Target: a lattice parameter a of 3.24 Å for ZnCu2SnO4 (P-3m1), within 0.01 Å. Setting to vary: pressure. Each value is calculated with rigid-ion Morse in LAMMPS. The available settings are 0, 2, 4 and 8 GPa. No other values can be run.

At 0 GPa, the first run gives 3.27 Å.

So far the value is too high. Physics helps here: pressure usually shortens the lattice parameters. The next run therefore uses 2 GPa and gives 3.24 Å. This meets the target of 3.24 Å. The search took two runs.